Which of 12 crystals of two elements has a refractive index of 2.928, within 0.050? To answer this, I calculated the refractive index of one candidate after another with LDA in VASP.

The band gap of each candidate is known from earlier calculations and is listed below.

```
candidate     structure  band gap (eV)
CsCl          CsCl type           4.97
TiO2           P4_2/nmc           2.32
SiS2              I-42d           2.63
LiO            P6_3/mmc           2.19
CdF2           fluorite           2.99
GaN           NiAs type           1.22
ZrO2           fluorite           3.32
ZnS         zinc blende           2.13
Rb2S       antifluorite           1.91
MgO            P6_3/mmc           3.48
SnF2           fluorite           3.06
GaN         zinc blende           1.94
```

In earlier results for crystals of two elements, the ones whose band gap is larger mostly have a refractive index that is lower. This trend, which I apply only within crystals of two elements, guided the choice.

1. The refractive index of ZrO2, the first candidate, is 2.412.
2. To raise the result, I turned to LiO, which has a smaller band gap of 2.19 eV. Its result is 1.802.
3. The result for LiO moved away from the target, contrary to the rule of thumb, so the band gap is clearly not the only factor. I continued the search from here. To raise the result, I turned to GaN (NiAs type), which has a smaller band gap of 1.22 eV. Its result is 2.910.

With this result, the crystal meets the target value 2.928, and no further candidates were needed.